Controlling the band gap of CuH4Cl2O2 (Pmna) through the pressure

To locate the pressure giving a band gap of 0.352 eV (within 0.030 eV) for CuH4Cl2O2 (Pmna), a series of rev-vdW-DF2 calculations was run in VASP. The grid of settings comprised 0, 2.5, 5 and 7.5 GPa only.

A first calculation was made at 0 GPa and gave 0.575 eV. Since the result from the extreme setting used first was too high, all remaining candidates lay on one side of it. The run with 2.5 GPa followed and yielded 0.491 eV. According to a linear estimate based on the last two runs, the target lay at about 6.6 GPa. The next run was therefore made at 7.5 GPa, giving 0.274 eV. From the last two points, a linear estimate put the target at roughly 5.7 GPa. The closest setting, 5 GPa, was used next and gave 0.404 eV. Although the target of 0.352 eV fell between the results of the adjacent settings 5 GPa and 7.5 GPa, neither was within the tolerance. The nearest result was 0.404 eV, obtained with 5 GPa. Interpolating linearly gave an estimate of about 6.0 GPa for the target.